Target: a strain normal to the plane of 2.667 % ± 0.300 % for TaRu (P4/mmm), by adjusting the biaxial strain in the (001) plane. Calculations: LDA, Quantum ESPRESSO 7.5. Runs are only possible at the settings -2, -1, +1 and +2 %.

We start at -1 % and obtain 1.345 %. A crystal that is stretched in a plane usually gets thinner across it. With the value so far too low, the search continues at -2 %, which yields 2.744 %.

That is close enough to the target of 2.667 %, and no further runs are needed. The runs suggest, by interpolation, that exactly 2.667 % lies at about -1.94 %.